### Searching crystals of two elements for a target product of resistivity and mean free path

Among 9 crystals of two elements, we look for a product of resistivity and mean free path of 22.31 ×10⁻¹⁶ Ω m² within 0.40 ×10⁻¹⁶ Ω m², computing each candidate with PBE in VASP.

Before the search starts, we list the volume per atom of each candidate from earlier calculations.

```
candidate           volume per atom (Å³)
AlRu3 (Immm)                       13.76
RhIr3 (Cu3Au type)                 14.38
RuO2 (rutile)                      10.65
IrS2 (rutile)                      17.90
Ca3Ag (Cu3Au type)                 32.44
In3Pd2 (P-3m1)                     20.72
FeS (P4/nmm)                       15.46
LiSi2 (CdI2 type)                  18.49
AuMo (CsCl type)                   16.88
```

Earlier results for crystals of two elements show that those with a larger volume per atom mostly have a larger product of resistivity and mean free path. This guides the choice of the next candidate. The first candidate is AuMo, and its product of resistivity and mean free path comes out as 5.10 ×10⁻¹⁶ Ω m². The result lies below the target. We move to a larger volume per atom and choose Ca3Ag (32.44 Å³), which yields 22.46 ×10⁻¹⁶ Ω m². This crystal is the one the search looks for, and the search ends after two runs.